Finding the strain along [11-20] under uniaxial stress that gives Ga2AsP (R3m) a chosen volume per atom

We want the volume per atom of Ga2AsP (R3m) at 22.394 Å³, within 0.030 Å³. Calculations with PBE in VASP tell us which strain along [11-20] under uniaxial stress achieves this. We restrict the search to -2, -1, 0, +1 and +2 %, since these are the only settings at which a run is possible.

We start with 0 % and obtain 22.248 Å³.

The last value is too low, and stretching a crystal usually gives it more volume. So we step to +1 %, where the calculation returns 22.374 Å³. We are now within the tolerance, so no further run is needed. The search takes two runs in total.